The question is at which strain along [100] under uniaxial stress the band gap of ZrTi3O8 (Pm) reaches 2.784 eV, to within 0.010 eV. We answer it by calculation with AM05 in VASP. For the structures themselves we relied on a previous relaxation with PBEsol. We should keep in mind that runs can only be made at the following settings: -2, -1, 0, +1 and +2 %.

The first calculation is done at 0 %. It gives 2.900 eV.

That is too high, and from one run we cannot tell which way to go. So we try -2 % as well, which gives 2.988 eV.

The straight line through the two most recent results crosses the target close to +2.6 %. So we run at +2 %, the nearest setting, and get 2.779 eV.

That meets the tolerance, and we can stop after three runs.

The table below lists every run described above, in the order in which they were made.

| strain (%) | band gap (eV) |
|---|---|
| 0 | 2.900 |
| -2 | 2.988 |
| 2 | 2.779 |